The aim is to find the biaxial strain in the (110) plane at which the maximum zone-centre phonon frequency without LO shift of GeS2 (I-42d) comes to 434 cm⁻¹, within 1 cm⁻¹. Calculations with HISS in the unnamed code are used for this. Only the settings -1.2, 0, +1.2 and +2.4 % are available for runs.

The search begins at 0 %, with a result of 430 cm⁻¹. Since the result lies below the target and the direction is not yet known, a second run is made at -1.2 %, giving 435 cm⁻¹. Since this is within the tolerance, the search is closed, having taken two runs in total. For exactly 434 cm⁻¹, interpolation between the runs gives a setting of about -0.96 %.